Tuning the mean nearest-neighbour distance of SiGe (I-4m2) by biaxial strain in the (001) plane

Problem: find the biaxial strain in the (001) plane at which the mean nearest-neighbour distance of SiGe (I-4m2) reaches 2.3906 Å within 0.0010 Å. The mean nearest-neighbour distance is calculated with PBEsol in VASP. Runs can be performed at -2.4, -1.6, -0.8 and 0 %, and at no other setting.

Run 1: at -0.8 %, result 2.3828 Å.

It is known that stretching a crystal usually moves its atoms apart. With the present value too low, the next run uses 0 % and gives 2.3906 Å. The tolerance is met, and no further runs are needed. The search took two runs.